We look for a crystal among 10 crystals that contain arsenic whose elastic constant C33 is 207.13 GPa, to within 7.00 GPa. Each candidate is calculated in turn, using PET-MAD-S 1.6 in UPET.

Earlier calculations provide one mean nearest-neighbour distance per candidate. The table lists these values.

| candidate | structure | mean nearest-neighbour distance (Å) |
|---|---|---|
| Y2InAs3 | P-6m2 | 2.906 |
| ZnCdSn2As4 | I-4 | 2.533 |
| Ga3In3As2N4 | P3m1 | 2.155 |
| Cs2AuAsCl6 | P4/mmm | 2.736 |
| Ga7Sb6As | R3m | 2.610 |
| ZnCdSi2As4 | I-4 | 2.411 |
| AlGa5As2P4 | P3m1 | 2.351 |
| GaB6Sb2As5 | R3m | 2.113 |
| ZrHf2AsC | R3m | 2.456 |
| Cu2AgAsSe4 | I-42m | 2.430 |

Within crystals that contain arsenic, the mean nearest-neighbour distances and elastic constants C33 from earlier results mostly move in opposite directions. A larger mean nearest-neighbour distance thus points to a lower elastic constant C33. This guides which candidate is tried next.

The search begins with Y2InAs3, which gives an elastic constant C33 of 152.22 GPa.

This is too low. A crystal with a smaller mean nearest-neighbour distance is next: Cs2AuAsCl6, with 2.736 Å. It gives 30.23 GPa.

Against the trend, Cs2AuAsCl6 gives a result further from the target. The search goes on, with mean nearest-neighbour distance as a guide but not a rule. With the result below the target, we try Ga3In3As2N4, whose mean nearest-neighbour distance of 2.155 Å is smaller. Its result is 206.10 GPa.

Ga3In3As2N4 gives 206.10 GPa, which meets the target. Three runs were made in all.